Using PBEsol in GPAW 26.7.0, we calculated the ionisation energy of one candidate at a time, looking among 10 films with (010) faces for a value of 5.48 eV within 0.10 eV. The band gap of each candidate was already known from earlier calculations and is listed below.

```
candidate     crystal structure    film  band gap (eV)
GaInS3(010)                  Cc   6.7 Å            1.6
Pb5SeS4(010)               Immm  11.9 Å            1.0
BaSnS2(010)              P2_1/c  18.1 Å            1.7
YS2(010)                   C2/m   4.3 Å            2.1
LiAsSe2(010)                 Cc   8.1 Å            0.7
RbK2Cl3(010)               Immm   9.5 Å            4.9
AlGaS3(010)                C2/m   3.6 Å            1.5
TaNO(010)                P2_1/c  10.1 Å            0.7
PbTe(010)             NiAs type   7.7 Å            0.5
SrCl2(010)                 Pnnm  16.6 Å            4.9
```

The choice was guided by earlier results for films with (010) faces: among them, a larger band gap mostly came with a higher ionisation energy.

Starting with TaNO(010), we found an ionisation energy of 3.19 eV. The last value fell short of the target, so RbK2Cl3(010), with its larger band gap of 4.9 eV, was calculated next, giving 6.16 eV. Being too high, the result led to the choice of YS2(010), a crystal with a smaller band gap of 2.1 eV, which yielded 5.46 eV. This crystal fell within the tolerance, so the search was complete after three runs.